Which of the 10 crystals of space group I-4m2 reaches an effective hole mass of 3.4 mₑ, within 0.1 mₑ, follows from calculations with rSCAN in VASP, run for one candidate at a time. Earlier calculations provide the band gap of every candidate. The table shows these values.

```
candidate	band gap (eV)
Y2AsPO8	5.1
Al5As2P3	1.8
AlGa2As3	1.3
ZnCd4Se5	1.1
MgCd4Se5	1.3
Al3Sb2As	1.3
AlGa2Sb3	0.7
BeCd2Te2S	1.3
MgCd2Te2S	1.6
HfGeO4	3.7
```

For crystals of space group I-4m2, earlier results link a larger band gap to a larger effective hole mass in most cases. The choice of the next candidate follows this trend. The search starts with AlGa2As3, whose effective hole mass comes out at 0.2 mₑ. Since the value lies below the target, the search picks Y2AsPO8, whose band gap of 5.1 eV is larger. It gives 3.5 mₑ. The search ends here, after two runs, with this crystal as the answer.